This section searches for the biaxial strain in the (0001) plane that gives AlGa2N3 (P3m1) a band gap of 4.195 eV, within 0.010 eV, using evGW0@r2SCAN in VASP. The crystal structures were relaxed beforehand with HSE06, a different method from the one used for these values. In this workflow the setting can take the values -2, -1, 0, +1 and +2 % and nothing in between.

We start at +2 % and obtain 3.990 eV. The first run used the setting at one end of the available range, and its result was too low. That leaves only the settings on one side, so the workflow moves on to +1 %, which gives 4.130 eV. We moved in the right direction but are not there yet. Going further, to 0 %, gives 4.201 eV. This meets the target within the tolerance, and the search is complete after three runs.

For reference, all of the runs are collected here in the order they were carried out.

| strain (%) | band gap (eV) |
|---|---|
| 2 | 3.990 |
| 1 | 4.130 |
| 0 | 4.201 |